The question is which of 12 crystals that contain hafnium has a volume per atom of 23.9 Å³, within 0.2 Å³. We calculate the volume per atom for one candidate at a time, with HSE06+D3 in VASP.

The following table gives the known mean atomic mass of the candidates.

```
candidate  structure  mean atomic mass (u)
ZrHf4S10        C2/m                    75
HfSe2           R-3m                   112
HfS3          P2_1/m                    69
HfS2            R-3m                    81
HfSe2      CdI2 type                   112
HfW2O8         P-3m1                    61
ZrHfTi2S8        P-1                    52
ZrHf3S8        P-3m1                    74
HfTiS4         P-3m1                    59
Hf2TiSe5S       P3m1                    92
HfS2       CdI2 type                    81
Zr3HfSe12         Cm                    87
```

To guide the choice, we rely on a trend seen in earlier results for crystals that contain hafnium: where the mean atomic mass is higher, the volume per atom is mostly larger as well.

1. For HfS3, the first candidate, the volume per atom is 20.6 Å³.
2. The result is below the target. We therefore choose a candidate with a higher mean atomic mass, namely Hf2TiSe5S (92 u), and obtain 24.0 Å³.

The search is complete: this is the crystal we were after, found after two runs.